We want the strain along [001] under uniaxial stress at which Ga3InSbAs3 (Cm) has a volume per atom of 26.008 Å³, give or take 0.030 Å³, and find it with PBEsol in GPAW 26.7.0. The set of possible runs is fixed: 0, +1.5, +3 and +4.5 %.

At 0 %, the first value obtained is 25.635 Å³. As stretching a crystal usually gives it more volume, and the result so far is too low, +3 % is tried next. It yields 26.021 Å³.

That is close enough to the target of 26.008 Å³, and the search stops after two runs. An interpolation between the runs puts exactly 26.008 Å³ at roughly +2.90 %.